The task is to find, among 11 crystals of space group Pbca, one with a density within 0.200 g/cm³ of 5.924 g/cm³. Each candidate requires a separate PET-OMat-S calculation in UPET 0.3.1. Values of mean atomic mass, already known for all candidates, are as follows.

| candidate | mean atomic mass (u) |
|---|---|
| NiP | 44.83 |
| SnO2 | 50.24 |
| ZnSn | 92.04 |
| ZnBi | 137.18 |
| SiO2 | 20.03 |
| HfO2 | 70.16 |
| ZrO2 | 41.07 |
| ZnAs | 70.15 |
| MgSb | 73.03 |
| TiO2 | 26.62 |
| CdSb | 117.09 |

The choice is guided by earlier results for crystals of space group Pbca, in which a higher mean atomic mass was mostly accompanied by a higher density.

Run 1: SnO2, 6.325 g/cm³.

Since the value lies above the target, ZrO2 is chosen for its lower mean atomic mass of 41.07 u. It yields 5.018 g/cm³.

From a straight line through the two latest results, the mean atomic mass sought is about 47.43 u, so NiP, whose mean atomic mass of 44.83 u is nearest among those remaining, is calculated next. It gives 5.840 g/cm³.

The tolerance is met, and this crystal is the one looked for. The search took three runs.